This report covers a search among 10 crystals that contain aluminium for a minimum direct gap of 1.0 eV within 0.1 eV. Each candidate is calculated separately with SCAN in GPAW 26.7.0. All structures were first relaxed with PBE and then used as input. Values of mean atomic mass, available for all candidates, are given in the following table.

| candidate | structure | mean atomic mass (u) |
|---|---|---|
| Al2Ga3As5 | Imm2 | 63.77 |
| Sc2AlGaO6 | R3 | 28.26 |
| Al3Ga3AsP5 | P1 | 43.33 |
| AlGaCu2O4 | P-3m1 | 35.97 |
| AlGa2Sb3 | Imm2 | 88.62 |
| AlGa2As3 | Imm2 | 65.20 |
| ScAl2GaN4 | Cm | 28.08 |
| AlGaInN3 | Cm | 42.26 |
| AlGa2N3 | Imm2 | 34.74 |
| AlGa2P3 | Imm2 | 43.23 |

Among crystals that contain aluminium, a higher mean atomic mass has mostly gone with a smaller minimum direct gap in earlier results, and the search uses this to choose the next candidate.

1. Run 1: AlGa2N3, 2.8 eV.
2. Too high. Moving to a higher mean atomic mass, Al2Ga3As5 (63.77 u) is calculated and yields 1.1 eV.

That matches the target of 1.0 eV, so this crystal is the one sought. The search is complete after two runs.